**Tuning the band gap of ZrCl4 (P2/c) through the pressure**

Our aim is a band gap of 3.15 eV for ZrCl4 (P2/c), within 0.03 eV, by choosing the pressure. We find the right setting through LDA calculations done with Elk 10.4.9. The crystal structures were not relaxed with the same method. That step had already been done with r2SCAN+D3(BJ). We are restricted here to a fixed set of settings, namely 0, 1.5, 3 and 6 GPa.

A first run at 0 GPa gives a value of 3.43 eV.

Too high at the first, end-of-range setting. That leaves settings on one side only. The next, 1.5 GPa, gives 3.23 eV.

The last step went the right way but not far enough, so we go further, to 3 GPa. This gives 3.09 eV.

At this point the search stops. The results for 1.5 GPa and 3 GPa, two adjacent settings, enclose the target of 3.15 eV, but neither is within the tolerance, and no setting lies between them. Of the two, 3 GPa comes closest with 3.09 eV. Interpolating linearly, one would expect the target near 2.4 GPa.